### Screening films that contain tin by surface energy

The goal here is to find, among 9 films that contain tin, a crystal with a surface energy of 0.27 J/m², within 0.03 J/m². Each candidate is calculated separately with PBEsol in the unnamed code.

The mean nearest-neighbour distance of each candidate is known from earlier calculations and is listed below.

```json
[
  {"candidate": "BeSnP2(110)", "crystal structure": "I-42d", "film": "5.7 Å", "mean nearest-neighbour distance (Å)": 2.218},
  {"candidate": "Si3Ge6SnPb2(10-10)", "crystal structure": "P31m", "film": "18.7 Å", "mean nearest-neighbour distance (Å)": 2.496},
  {"candidate": "Ge2SnO6(001)", "crystal structure": "C2/c", "film": "5.3 Å", "mean nearest-neighbour distance (Å)": 1.787},
  {"candidate": "AgSnBi(11-20)", "crystal structure": "R-3m", "film": "4.5 Å", "mean nearest-neighbour distance (Å)": 2.790},
  {"candidate": "Cu2AgSn(100)", "crystal structure": "Pmn2_1", "film": "8.9 Å", "mean nearest-neighbour distance (Å)": 2.645},
  {"candidate": "Mg2SiSnN4(100)", "crystal structure": "I-4", "film": "11.8 Å", "mean nearest-neighbour distance (Å)": 1.868},
  {"candidate": "Na3Sn(100)", "crystal structure": "I4/mmm", "film": "4.8 Å", "mean nearest-neighbour distance (Å)": 3.163},
  {"candidate": "PtSn4(110)", "crystal structure": "Ccce", "film": "8.4 Å", "mean nearest-neighbour distance (Å)": 2.690},
  {"candidate": "YSn3(111)", "crystal structure": "Cu3Au type", "film": "13.4 Å", "mean nearest-neighbour distance (Å)": 3.138}
]
```

For films that contain tin, a larger mean nearest-neighbour distance has mostly gone together with a lower surface energy in earlier results, and this helps us decide which candidate to try.

First, we calculate Cu2AgSn(100). The result is 0.93 J/m². The value lies above the target. We therefore choose a crystal with a larger mean nearest-neighbour distance, namely Na3Sn(100) (3.163 Å), which gives 0.28 J/m². The search ends here, as this crystal matches what we were looking for.